**Crystals that contain lithium selected by Fermi velocity**

Which of 13 crystals that contain lithium has a Fermi velocity of 7.181 ×10⁵ m/s, to within 0.200 ×10⁵ m/s? The Fermi velocity is obtained candidate by candidate from MS2 calculations in GPAW.

Earlier calculations give the volume per atom of each candidate, as listed in the following table.

| candidate | structure | volume per atom (Å³) |
|---|---|---|
| Li3Hg | Fm-3m | 17.04 |
| LiHg | CsCl type | 17.42 |
| LiAg | CsCl type | 15.25 |
| Li2GaPt | F-43m | 13.51 |
| Li3Au | Fm-3m | 15.21 |
| LiGa2Ru | Heusler | 13.46 |
| LiMgSn | half-Heusler | 21.45 |
| LiO | zinc blende | 10.83 |
| LiAu | CsCl type | 14.45 |
| LiCd2Ge | F-43m | 18.86 |
| LiPb | CsCl type | 21.49 |
| Li2GaAu | F-43m | 14.56 |
| LiAl2 | fluorite | 17.38 |

The choice of candidates rests on a trend seen in earlier results for crystals that contain lithium, where a larger volume per atom mostly comes with a higher Fermi velocity.

1. Calculated first, LiAu has a Fermi velocity of 11.254 ×10⁵ m/s.
2. A result above the target calls for a crystal with a smaller volume per atom. The next candidate, LiO (10.83 Å³), gives 1.622 ×10⁵ m/s.
3. A linear estimate from the last two results puts the target near a volume per atom of 12.92 Å³. The nearest remaining candidate is LiGa2Ru, at 13.46 Å³, which yields 7.081 ×10⁵ m/s.

This crystal is therefore the one sought, and the search ends.